The question was at which strain along [001] under uniaxial stress the volume per atom of CuSbS2 (Pnma) came to 21.305 Å³, within 0.009 Å³. This was answered by PET-OMat-S calculations in UPET 0.3.1. Runs were possible only at -1, -0.5, 0, +0.5 and +1 %.

The series began at 0 %, with a result of 21.212 Å³. Result too low. Because stretching a crystal usually gives it more volume, the search moved to +0.5 %, which returned 21.255 Å³. From a straight line through the last two points, the target lay at about +1.08 %. At +1 %, the nearest available setting, the result was 21.302 Å³. That met the target within the tolerance. The search was closed after three runs.